Among 8 crystals of four elements, I search for a maximum zone-centre phonon frequency without LO shift of 791.7 cm⁻¹ within 20.0 cm⁻¹, using PBE in SIESTA for one candidate after another.

Each candidate's mean atomic mass is known beforehand and appears below.

| candidate | structure | mean atomic mass (u) |
|---|---|---|
| Sr2NbBiO6 | P4/mmm | 57.31 |
| SrTi2SnO6 | Fm-3m | 39.81 |
| Zn4TeSeS2 | P3m1 | 66.53 |
| InCuW2O8 | P2 | 56.17 |
| ZnCd2Se2S | I-4m2 | 80.03 |
| SrLaInO4 | I4mm | 57.91 |
| LaTa2AlO8 | P2 | 54.65 |
| AlInBiP | Pmm2 | 95.44 |

I chose candidates with this in mind: among crystals of four elements, earlier results show that the maximum zone-centre phonon frequency without LO shift is mostly lower where the mean atomic mass is higher.

For Zn4TeSeS2, the first candidate, I get 335.4 cm⁻¹. The last result falls short, so I turn to SrTi2SnO6, whose mean atomic mass of 39.81 u is lower. This gives 795.8 cm⁻¹. With this result, the search is complete. This is the crystal I was after.